A crystal with an elastic constant C11 of 174.8 GPa, within 6.0 GPa, was sought among 11 crystals that contain lanthanum. The elastic constant C11 was calculated for one candidate after another with PET-OMat-S in UPET. The mean nearest-neighbour distance of each candidate is known from earlier calculations and is listed below.

```
candidate           mean nearest-neighbour distance (Å)
LaGa5Ir (P4/mmm)                                  2.748
LaGa5Pt (P4/mmm)                                  2.770
KLaTeS (R3m)                                      3.124
LaFeSO2 (P4/mmm)                                  2.259
LaBi3 (Cu3Au type)                                3.551
LaGdPt4 (F-43m)                                   2.910
LaSmSb2Te2 (P4mm)                                 3.186
RbLi4La (P6/mmm)                                  3.307
LaTi2BiO6 (P4/mmm)                                2.140
LaScO3 (P3m1)                                     2.195
La2ZnP2Te (P-6m2)                                 2.639
```

Earlier results for crystals that contain lanthanum show that those with a larger mean nearest-neighbour distance mostly have a lower elastic constant C11, and this was used to guide the choice of candidates.

A value of 296.8 GPa was obtained for LaTi2BiO6, the first candidate.

The result exceeded the target, and LaGa5Pt, whose mean nearest-neighbour distance was 2.770 Å, was chosen for its larger mean nearest-neighbour distance. It gave 146.8 GPa.

A straight line through the last two results puts the target at a mean nearest-neighbour distance of about 2.652 Å. Of the candidates left, La2ZnP2Te comes nearest (2.639 Å), and it gave 63.4 GPa.

For La2ZnP2Te, the result went the wrong way, which shows that the mean nearest-neighbour distance does not decide everything. The search was continued from there. To bring the result up, LaScO3 was taken next, as its mean nearest-neighbour distance of 2.195 Å is smaller. It gave 177.9 GPa.

With this value the target of 174.8 GPa is reached within the tolerance, and this crystal was taken as the answer after four runs.